Question: at which share of Ta replaced by Cr does the density of Ta5NbC6 (Pmmm) reach 10.992 g/cm³, within 0.300 g/cm³? Answered by calculations with PBEsol in Quantum ESPRESSO. Available settings for the runs: 0, 40, 60, 80 and 100 %. No other values can be run.

Run 1, at 60 %, gives 9.470 g/cm³. With the value too low and only one run so far, the next run is at 40 %. It gives 10.897 g/cm³. The target was 10.992 g/cm³, and this result is within tolerance. Done.